This search looks for the pressure at which AlGaIn2O6 (R3) has a change in volume per atom of -4.33 %, within 0.20 %. Each run uses PBE in VASP 6.6.1. Runs are available only at 2.5, 5, 7.5 and 10 GPa.

Run one is at 5 GPa and gives -2.92 %. This lies above the target. A single run cannot show the trend, so the next run is at 7.5 GPa. The result is -4.23 %. This is within the tolerance of the target, so the search stops.